# Selection among crystals that contain boron by Debye temperature

This section describes a search among 8 crystals that contain boron for one whose Debye temperature equals 946.20 K, within 20.00 K. Each candidate is calculated individually with r2SCAN+D3(BJ) in GPAW 26.7.0. For all candidates, the mean atomic mass is available in advance. The values are as follows.

| candidate | mean atomic mass (u) |
|---|---|
| AlBAs2 (R3m) | 46.9 |
| GaBP2 (P-4m2) | 35.6 |
| AlBP2 (R3m) | 24.9 |
| BP (zinc blende) | 20.9 |
| SrB6 (Pm-3m) | 21.8 |
| Al3BAs2P2 (P3m1) | 37.9 |
| BP (wurtzite) | 20.9 |
| CaB6 (Pm-3m) | 15.0 |

Earlier results for crystals that contain boron show that those with a higher mean atomic mass mostly have a lower Debye temperature. This relation is used to guide the choice of candidates. AlBP2 is taken as the first candidate. The calculated Debye temperature is 718.63 K. This is too low, so a crystal with a lower mean atomic mass is chosen next: CaB6, with a mean atomic mass of 15.0 u. It gives 941.01 K. This crystal is therefore the one sought, and the search ends after two runs.